This search looks for the pressure at which the volume per atom of RuPbBi2O6 (Pmm2) comes to 16.364 Å³, to within 0.100 Å³. r2SCAN calculations, run in VASP. Only 0, 4, 8 and 12 GPa are open for calculation.

The starting run, at 8 GPa, yields 14.482 Å³. Current result: too low. Because pressure lowers the volume per atom, 4 GPa is the setting to try next. The run gives 15.308 Å³. Straight-line estimate: -1.1 GPa. Next run at 0 GPa, the nearest available, returns 16.424 Å³. This result is close enough to 16.364 Å³, and the search ends.

All runs described above are listed below in the order they were made.

| pressure (GPa) | volume per atom (Å³) |
|---|---|
| 8 | 14.482 |
| 4 | 15.308 |
| 0 | 16.424 |